### Tuning the lattice parameter b of HfTi3O8 (Immm) by share of Ti replaced by Sn

Target: a lattice parameter b of 6.63 Å for HfTi3O8 (Immm), within 0.01 Å. Setting varied: share of Ti replaced by Sn. Method: r2SCAN in VASP 6.6.1. The data set covers 0, 33.3, 66.7 and 100 % and no other settings.

Run 1 is at 0 %. The result is 6.56 Å. The first result, from an end setting, was too low. Settings on one side are all that is left. We try 66.7 % next. The result is 6.69 Å.

A linear estimate from the last two runs gives about 36 %. We run at the nearest setting, 33.3 %, and get 6.63 Å. This matches the target of 6.63 Å within the tolerance. The search stops after three runs.